### Screening crystals that contain sodium by band gap

Among 12 crystals that contain sodium, we search for a band gap of 2.36 eV, with a tolerance of 0.10 eV. The band gap is calculated for one candidate after another, with PBE+D3 in CP2K. The table below lists the formation energy of each candidate. These values come from earlier calculations.

| candidate | structure | formation energy (eV/atom) |
|---|---|---|
| K5NaSe3 | P-62m | -0.981 |
| NaLaBiI | P4/mmm | -1.227 |
| Na2CuAgI4 | P-42m | -0.857 |
| Na5PH2 | P4/mmm | -0.141 |
| BaNa3Sr2P3 | Amm2 | -0.867 |
| Na4Te6CO | P-62m | -0.155 |
| NaAgF2 | R-3m | -1.843 |
| Na3Li5Se4 | P-43m | -1.162 |
| NaAgCl2 | R-3m | -1.250 |
| NaSrP | P-62m | -0.883 |
| NaAgBr2 | R-3m | -1.144 |
| NaBiSe2 | Imma | -0.705 |

I used a trend from earlier results for crystals that contain sodium. In these, a higher formation energy mostly comes with a smaller band gap.

1. First we calculate BaNa3Sr2P3. It gives 1.27 eV.
2. The result is below the target. The next candidate should have a lower formation energy. We choose NaAgCl2, at -1.250 eV/atom. It gives 2.43 eV.

This is within the tolerance. So this crystal is the one, found after two runs.